The search covers 12 crystals that contain indium, with the aim of finding a band gap of 0.749 eV (tolerance 0.060 eV). Candidates were calculated one after another with r2SCAN+D3(BJ) in VASP 6.6.1. All crystal structures were relaxed beforehand with r2SCAN.

The candidates and their known values of mean atomic mass are given in the table below.

| candidate | structure | mean atomic mass (u) |
|---|---|---|
| GaInSbAs | Cm | 95 |
| InCuAu2Sn4 | P2/m | 131 |
| AlIn2SbAs2 | P3m1 | 88 |
| In3SbP2 | I-4m2 | 88 |
| Cs2InAgCl6 | Fm-3m | 70 |
| Al2GaIn3As6 | Pm | 76 |
| InSiP | R3m | 58 |
| Al2InSb3 | Imm2 | 89 |
| In3P2N | I-4m2 | 70 |
| AlInP2 | P-4m2 | 51 |
| AlIn5P6 | Cm | 66 |
| AlIn2As3 | Pm | 80 |

For crystals that contain indium, earlier results indicate that the band gap tends to be smaller when the mean atomic mass is higher. This was used to select the next candidate.

1. Starting with InSiP, the band gap comes out as 1.133 eV.
2. The result is too high. The next candidate, Cs2InAgCl6, has a higher mean atomic mass (70 u) and gives 1.565 eV.
3. Against the rule of thumb, Cs2InAgCl6 lies further from the target. Other factors than the mean atomic mass evidently matter. The search continues. Since the value exceeds the target, GaInSbAs was taken next because of its higher mean atomic mass of 95 u. The result is 0.000 eV.
4. Connecting the last two results by a straight line gives a mean atomic mass of about 83 u for the target. The next candidate, AlIn2As3 (80 u), gives 0.756 eV.

This crystal is the one sought, and the search ends after four runs.